Target: formation energy = -0.378 eV/atom ± 0.060 eV/atom. Candidates: 9 crystals of space group P6_3/mmc. Method: PW91 in SIESTA, one candidate per run. For each candidate, the volume per atom is available from earlier calculations. The values are these:

| candidate | volume per atom (Å³) |
|---|---|
| AlInO3 | 11.4 |
| Ti4AlN3 | 11.5 |
| Li9Si4 | 15.2 |
| InCu2 | 15.5 |
| Hf4AlN3 | 13.8 |
| Li2MgSb | 22.9 |
| K3Sb | 43.5 |
| NbP | 19.6 |
| Zr4AlN3 | 14.4 |

The choice is guided by earlier results for crystals of space group P6_3/mmc, in which a larger volume per atom was mostly accompanied by a higher formation energy. Starting with NbP, the calculated formation energy is -0.594 eV/atom. Since the value lies below the target, Li2MgSb is chosen for its larger volume per atom of 22.9 Å³. It yields -0.351 eV/atom. This crystal is the one sought, and the search ends after two runs.